# Determination of the pressure that gave MoTeO6 (P4/mmm) the wanted density

Calculations with PBEsol in Quantum ESPRESSO 7.5 were run to find the pressure that brought the density of MoTeO6 (P4/mmm) to 4.891 g/cm³ within 0.007 g/cm³. The calculations could be set up at 0, 1.5, 3 and 6 GPa and at no other settings.

A first calculation at 0 GPa returned 4.852 g/cm³. The last result was too low. The next setting, 1.5 GPa, was chosen on the side indicated by the fact that pressure raises the density. It gave 4.890 g/cm³. The tolerance was met, and the search ended here.